Matching a target density within a set of crystals that contain zinc

Among 8 crystals that contain zinc, we look for one whose density comes to 6.238 g/cm³, with a tolerance of 0.100 g/cm³. We compute the density candidate by candidate, using PBE in VASP. For every candidate, the mean atomic mass is already known. The table shows these values.

| candidate | structure | mean atomic mass (u) |
|---|---|---|
| MgZnS | Pmmn | 40.6 |
| EuZnGe | P6_3/mmc | 96.7 |
| Mg3ZnS4 | P-4m2 | 33.3 |
| Zn3Bi2 | R-3m | 122.8 |
| ZnBe2Se3 | P3m1 | 53.4 |
| ZnTlBr3 | cubic perovskite | 101.9 |
| Zn3Br2 | P-3m1 | 71.2 |
| InGaZnO4 | R3m | 44.8 |

To choose the next candidate, I rely on earlier results for crystals that contain zinc: those with a higher mean atomic mass mostly have a higher density. The search opens with Mg3ZnS4, which gives 2.478 g/cm³. The value falls short of the target. We therefore try ZnTlBr3, which has a higher mean atomic mass of 101.9 u, and obtain 5.783 g/cm³. This is below the target, so we pick a crystal with a higher mean atomic mass next: Zn3Bi2, with a mean atomic mass of 122.8 u. It gives 6.252 g/cm³. The search stops here, after three runs, because this crystal meets the target closely enough.